### The biaxial strain in the (10-10) plane that gives CdTe (wurtzite) a chosen volume per atom

The task is to find a biaxial strain in the (10-10) plane for CdTe (wurtzite). At that biaxial strain in the (10-10) plane, the volume per atom should be 37.060 Å³, within 0.050 Å³. Calculations with SevenNet-l3i5 in SevenNet answer this. The settings at which a calculation may be performed are restricted to 0, +1, +2 and +3 %.

The first run is at 0 %. It gives 36.404 Å³. So far the result was too low. It is known that stretching a crystal usually gives it more volume. That pointed to +1 % as the next setting. The run gave 36.733 Å³. A linear estimate puts the target near +2.0 %. The nearest setting available is +2 %. There the result is 37.074 Å³. The target is met within the tolerance. That ends the search after three runs.